There are 14 crystals that contain lead to choose from. We want one with a mean nearest-neighbour distance of 2.2811 Å, give or take 0.0600 Å. Each candidate is calculated in turn with PET-OMat-S in UPET 0.3.1. We already know the mean atomic mass of all candidates. Here it is.

```
candidate      structure  mean atomic mass (u)
CdPb3Se4           Pm-3m                131.24
CdPb2SeS2           P3m1                111.65
WGe3Pb3O12            R3                 63.96
Ni2CuPb             P3m1                 97.03
Pb3Se2S             C2/m                135.27
LaPb3         Cu3Au type                190.13
Si3Ge2Pb3C4           Cm                 74.93
SrLi2PbN2           Fmmm                 56.12
Sn3PbSe3S         P4/mmm                104.04
CaMnPb            P4/nmm                100.74
Au4SiPbAs2P2        Amm2                123.50
La2Pb           P6_3/mmc                161.67
SiGe3SnPbN8           Pm                 48.85
CdPbTeSe             R3m                131.55
```

The choice follows a trend seen in earlier results for crystals that contain lead. In these crystals, the mean nearest-neighbour distance mostly rises with the mean atomic mass. A higher mean atomic mass usually means a larger mean nearest-neighbour distance. For SiGe3SnPbN8, the first candidate, the mean nearest-neighbour distance is 1.8649 Å. That is too low. So the next crystal should have a higher mean atomic mass. We pick Si3Ge2Pb3C4, with 74.93 u. It gives 2.0920 Å. Fitting a straight line to the last two results gives a mean atomic mass of about 96.65 u. So Ni2CuPb is next, at 97.03 u. Its result is 2.6030 Å. The search has not found the crystal it was after. Its mean atomic mass should be between 74.93 u and 97.03 u, judging by the results so far and by the rule that steered the search. None of the candidates not yet tried lies there. The nearest result was for Si3Ge2Pb3C4, at 2.0920 Å.